At which biaxial strain in the (111) plane does the mean nearest-neighbour distance of Sr2CrReO6 (Fm-3m) reach 2.129 Å, within 0.003 Å? I answered this with CHGNet 0.3.0 calculations in the chgnet package. Runs are possible at -3, -1.5, 0, +1.5 and +3 % and at no other settings.

I started at +3 %, which gives 2.143 Å.

The result so far is too high. Since stretching a crystal usually moves its atoms apart, I moved to 0 %, which gives 2.135 Å.

Still short of the target in the same direction. At -1.5 % the result is 2.121 Å.

The two neighbouring settings -1.5 % and 0 % enclose the target of 2.129 Å, but both results miss it by more than the tolerance. The best I have is 0 %, which gives 2.135 Å. By linear interpolation, the target would sit at about -0.6 %.